Out of 10 crystals of space group P2/m that contain platinum, we want the one with a maximum atomic spin moment of 2.80 μB, give or take 0.10 μB. Each candidate gets its own PBE run in SIESTA 5.4.2. Earlier calculations gave the density of states near the Fermi level for every candidate. The table lists them.

\begin{tabular}{lr}
\hline
candidate & DOS within 0.2 eV of the Fermi level (states/eV per atom) \\
\hline
Ni3Pt & 1.4 \\
FeNiPdPt & 1.1 \\
Fe2NiPt3 & 0.9 \\
MnFeNiPt & 1.1 \\
CoCu2Pt & 1.0 \\
Ni5Pt & 1.7 \\
MnNi2Pt & 0.8 \\
FeNiPtIr & 1.0 \\
CoNi2Pt & 1.4 \\
Fe3Co2Pt & 0.7 \\
\hline
\end{tabular}

We look at earlier results for crystals of space group P2/m that contain platinum. Those with a higher density of states near the Fermi level mostly show a smaller maximum atomic spin moment. So we choose with that in mind.

The first run is CoCu2Pt, and it gives 1.73 μB. Too low. So next we want a lower density of states near the Fermi level. That's Fe3Co2Pt, at 0.7 states/eV per atom. It gives 2.78 μB. That is within the tolerance of the target. So we have found it, after two runs.